### Search over pressure for the mean nearest-neighbour distance of Pd2Si (P-62m)

At which pressure does Pd2Si (P-62m) have a mean nearest-neighbour distance of 2.4514 Å, within 0.0010 Å? To be answered by PBEsol calculations in the unnamed code. Runs are available only at 0, 2.5, 5 and 7.5 GPa.

Start at 5 GPa. Result: 2.4448 Å. Value so far is too low. Since pressure usually brings the atoms closer together, the next setting is 2.5 GPa, which gives 2.4518 Å. 2.5 GPa gives 2.4518 Å, which meets the target of 2.4514 Å. Two runs in total.